At which pressure does the maximum zone-centre phonon frequency without LO shift of ZnSiN2 (P3m1) reach 1044 cm⁻¹, within 2 cm⁻¹? Calculations with LDA in CP2K 2026.2 answer this. Sampling is restricted to 0, 3, 6 and 9 GPa, with nothing in between.

A first calculation at 0 GPa returns 1018 cm⁻¹. With the first run at a limit of the range and its value too low, the remaining choices all lie on one side. The run at 3 GPa yields 1032 cm⁻¹. A straight line through the last two runs reaches the target at about 5.6 GPa. The nearest available setting, 6 GPa, gives 1045 cm⁻¹. This falls within the tolerance, so the search for 1044 cm⁻¹ ends with three runs.